There are 12 crystals that contain cadmium to choose from. We want one with a minimum direct gap of 2.31 eV, give or take 0.09 eV. We calculate one candidate at a time with PBEsol in GPAW 26.7.0.

For each candidate, the formation energy is already known from earlier calculations. The table shows these values.

```
candidate      structure  formation energy (eV/atom)
Mg3Cd3Se2S4           Cm                     -0.9504
BeCd2TeSe2          P3m1                     -0.4964
CdPtH6               R-3                      0.0409
Cs2CdPbCl6        P4/mmm                     -1.5401
Mg3CdSe2S2          Cmm2                     -1.1328
MgZn2CdTe4            Pm                     -0.4838
CdSiH2O4              Pm                     -1.6398
Li2CdSiS4          I-42m                     -0.9856
Mg3Cd4Te6Se           Cm                     -0.5959
Cd2WGeO6              R3                     -1.5229
ZnBeCd4Te4Se2       P3m1                     -0.3835
CaCdF4              Cmmm                     -3.0016
```

I used a trend from earlier results for crystals that contain cadmium. In these, a higher formation energy mostly comes with a smaller minimum direct gap.

The first candidate is Mg3Cd4Te6Se. Its minimum direct gap comes out as 1.20 eV. That value is too low. We move to a lower formation energy and take Cd2WGeO6, whose formation energy is -1.5229 eV/atom. The result is 1.56 eV. The value is too low, so the next crystal needs a lower formation energy. We try CdSiH2O4 (-1.6398 eV/atom) and get 2.59 eV. This is too high. So we pick a crystal with a higher formation energy: Cs2CdPbCl6, with -1.5401 eV/atom. It gives 2.25 eV. It meets the target within the tolerance. The search needed four runs to find this crystal.